On the biaxial strain in the (0001) plane required for a chosen volume per atom in GaInAsP (P3m1)

For GaInAsP (P3m1), we seek the biaxial strain in the (0001) plane that yields a volume per atom of 23.82 Å³ to within 0.09 Å³, by means of LDA calculations in CP2K. Runs are available exclusively at -2.4, -1.2, 0, +1.2 and +2.4 %, and no intermediate settings were examined.

Starting at 0 %, we obtain 23.54 Å³. The result to date is too low. It is established that stretching a crystal usually gives it more volume, so the search continues with +1.2 %, for which a value of 23.98 Å³ is obtained. Although the results for the adjacent settings 0 % and +1.2 % enclose the target of 23.82 Å³, neither is sufficiently close. The search therefore ends without a match, the best result being 23.98 Å³ for +1.2 %. Interpolating linearly gives an estimate of roughly +0.8 %.